We searched for the biaxial strain in the (0001) plane that brings the density of CoIrRu (P3m1) to 14.72 g/cm³ within 0.03 g/cm³, using SevenNet-l3i5 in SevenNet. We can run at -2.25, -1.5, -0.75 and 0 % and at no other setting.

At 0 %, the starting value is 14.58 g/cm³. -1.5 % is run next, because the value is too low and stretching a crystal usually lowers its density. It gives 14.92 g/cm³. A straight line through the last two runs reaches the target near -0.62 %. The nearest available setting, -0.75 %, gives 14.74 g/cm³. This lies close enough to the target of 14.72 g/cm³, and the search is complete after three runs.